We want a crystal with a Fermi velocity of 4.395 ×10⁵ m/s, within 0.200 ×10⁵ m/s, from a list of 13 crystals with the rock-salt structure. Method: PBE, program: GPAW 26.7.0, one candidate per run.

The table below gives the mean nearest-neighbour distance of each candidate, taken from earlier calculations.

\begin{tabular}{lr}
\hline
candidate & mean nearest-neighbour distance (Å) \\
\hline
NbP & 2.53 \\
HfP & 2.62 \\
TiSb & 2.80 \\
NiSb & 2.63 \\
CuO & 2.13 \\
GaS & 2.63 \\
BeTe & 2.68 \\
NiH & 1.86 \\
BiSe & 3.08 \\
InC & 2.41 \\
NiO & 2.11 \\
TiN & 2.13 \\
InSb & 3.06 \\
\hline
\end{tabular}

Earlier work on crystals with the rock-salt structure suggests a rule of thumb: where the mean nearest-neighbour distance is larger, the Fermi velocity is mostly higher too. We follow it here.

Run 1 is NiH, and the Fermi velocity comes out as 4.069 ×10⁵ m/s. Too low, so we chose CuO, with a larger mean nearest-neighbour distance of 2.13 Å. It gives 4.485 ×10⁵ m/s. So this crystal is the one the search was after. Done after two runs.